To establish the biaxial strain in the (100) plane at which the maximum zone-centre phonon frequency without LO shift of Bi2SeO2 (I4/mmm) equaled 431 cm⁻¹ to within 1 cm⁻¹, a series of HSE06 calculations was run in the unnamed plane-wave code. Only the settings 0, +1, +2 and +3 % were available for the calculations.

The starting point was 0 %, with a result of 438 cm⁻¹. An extreme setting was used first, and its result was too high. This left settings on one side only. Of these, +2 % was calculated next, with a result of 430 cm⁻¹. With this value within the tolerance, the search ended. Interpolation between the runs indicated that exactly 431 cm⁻¹ would be reached at about +1.75 %.